Which of 9 crystals of space group P6_222 reaches a density of 11.495 g/cm³, within 0.300 g/cm³? To answer this, I computed the density of one candidate at a time with revTPSS in VASP 6.6.1. The table below gives the known mean atomic mass of every candidate.

```
candidate  mean atomic mass (u)
VGa2                       63.5
TiO2                       26.6
Al2W                       79.3
WGe2                      109.7
WSi2                       80.0
VAs2                       66.9
VSi2                       35.7
WAs2                      111.2
VPb2                      155.1
```

Among crystals of space group P6_222, a higher mean atomic mass has in earlier calculations mostly gone together with a higher density, and I relied on this to choose the next candidate.

The first candidate was VGa2, for which I obtained a density of 7.273 g/cm³. That is too low. Moving to a higher mean atomic mass, I calculated WAs2, whose mean atomic mass is 111.2 u, and found 11.681 g/cm³. I find that WAs2 satisfies the target with 11.681 g/cm³, reached after two runs in total.